Here we search for the strain along [1-100] under uniaxial stress that brings the mean nearest-neighbour distance of AlGa2P3 (P3m1) to 2.3615 Å within 0.0010 Å, using PET-OMat-S in UPET 0.3.1. We can only run the calculation at the following settings: -2.4, -1.2, 0, +1.2 and +2.4 %.

We begin with 0 %, which gives 2.3824 Å.

At this point the value is too high. Recall that stretching a crystal usually moves its atoms apart. Following this, we move to -2.4 %, which gives 2.3608 Å.

This matches the target of 2.3615 Å within the tolerance, so the search stops after two runs.